The question is at which pressure the volume per atom of AlBN2 (P-62m) reaches 10.335 Å³, within 0.040 Å³. We answer it with LDA calculations in CP2K. Any run has to use one of 0, 1, 2 and 4 GPa. Settings in between are not available.

Run one, at 2 GPa: 10.135 Å³. We are too low at the moment. We know that pressure lowers the volume per atom. That points to 1 GPa, which gives 10.358 Å³. That is inside the tolerance. No further runs are needed.